For HgS (zinc blende), we vary the thickness of a film with (110) faces until the minimum direct gap matches 1.6 eV within 0.1 eV. All runs use HSE06 in VASP. The geometries stem from an earlier relaxation at the r2SCAN level. The available settings are limited to 4.2, 8.3, 12.5 and 16.7 Å.

The search begins at 12.5 Å, which gives 1.2 eV. Since one run alone does not reveal the direction and the value is too low, we try 8.3 Å next and obtain 1.6 eV. This satisfies the tolerance, and the search concludes.